The aim is to find which of 11 crystals of two elements has an electron mean free path at 300 K of 5.23 nm within 0.50 nm. Calculations with PBEsol in the unnamed plane-wave code treat the candidates one after the other.

The table below gives the Fermi velocity of every candidate from earlier calculations.

```
candidate   structure  mean Fermi velocity (×10⁵ m/s)
NbMo3           Fm-3m                            6.82
Rh2Ir            Immm                            5.03
YAl3       Cu3Au type                            7.89
ScAg2          I4/mmm                            5.20
CaLi        CsCl type                            5.38
ScAl        CsCl type                            4.53
NiIr3          P4/mmm                            4.07
Pt3W           I4/mmm                            4.22
YTe           WC type                            2.73
CuPt3          I4/mmm                            2.61
CuIr             Pmmn                            2.83
```

Earlier results for crystals of two elements show that those with a higher Fermi velocity mostly have a longer electron mean free path at 300 K, and this guides the choice of candidates. We start with Rh2Ir and obtain an electron mean free path at 300 K of 7.66 nm. To bring the value down, we move to ScAl, which has a lower Fermi velocity (4.53 ×10⁵ m/s). Its result is 12.87 nm. Contrary to the rule of thumb, ScAl takes the value further from the target. The Fermi velocity evidently does not decide the outcome alone, and the search goes on. To bring the value down, we move to CuPt3, which has a lower Fermi velocity (2.61 ×10⁵ m/s). Its result is 5.49 nm. This crystal is therefore the one we look for, and the search ends.